Screening films that contain tellurium for a chosen electron affinity

Let's find a crystal among 12 films that contain tellurium whose electron affinity is 3.54 eV, within 0.05 eV. We run GPAW 26.7.0 with PBE+D3 on one candidate at a time. One thing to keep in mind is that the structures were relaxed with PBEsol before these calculations were done.

Each candidate's band gap is already known from earlier calculations, and the table collects them:

```json
[
  {"candidate": "TeO2(001)", "crystal structure": "P4_32_12", "film": "9.3 Å", "band gap (eV)": 2.44},
  {"candidate": "Cd3TeSeS(010)", "crystal structure": "Cm", "film": "8.7 Å", "band gap (eV)": 1.53},
  {"candidate": "HgZnTe2(11-20)", "crystal structure": "P3m1", "film": "6.7 Å", "band gap (eV)": 1.61},
  {"candidate": "BiSbTe2Se(010)", "crystal structure": "Cm", "film": "8.5 Å", "band gap (eV)": 0.47},
  {"candidate": "MgTe(10-10)", "crystal structure": "P6_3mc", "film": "3.9 Å", "band gap (eV)": 2.85},
  {"candidate": "Zn3TeSe2(110)", "crystal structure": "–", "film": "12 Å, Te at the surface", "band gap (eV)": 1.50},
  {"candidate": "GeTe2O6(010)", "crystal structure": "P2_1/c", "film": "13.8 Å", "band gap (eV)": 2.43},
  {"candidate": "Cd2SnTeSe2(11-20)", "crystal structure": "P-3m1", "film": "4.2 Å", "band gap (eV)": 1.40},
  {"candidate": "Zn2TeSe(11-20)", "crystal structure": "P3m1", "film": "8.3 Å", "band gap (eV)": 1.99},
  {"candidate": "Zn2TeS(11-20)", "crystal structure": "P3m1", "film": "8.1 Å", "band gap (eV)": 2.02},
  {"candidate": "CdTe(110)", "crystal structure": "zinc blende", "film": "9.2 Å", "band gap (eV)": 1.48},
  {"candidate": "KAlTe2(101)", "crystal structure": "I4/mcm", "film": "5.3 Å", "band gap (eV)": 2.26}
]
```

To choose the next candidate, we lean on earlier results for films that contain tellurium, which show that those with a larger band gap mostly have a smaller electron affinity. We begin with Cd2SnTeSe2(11-20). The calculation gives 3.85 eV. The result exceeds the target. The next choice, HgZnTe2(11-20), has a larger band gap of 1.61 eV and gives 3.68 eV. Linearly, the last two results point to a band gap near 1.78 eV. The closest candidate still open is Zn2TeSe(11-20) at 1.99 eV, which gives 3.50 eV. This is the crystal we were looking for, so the search ends here.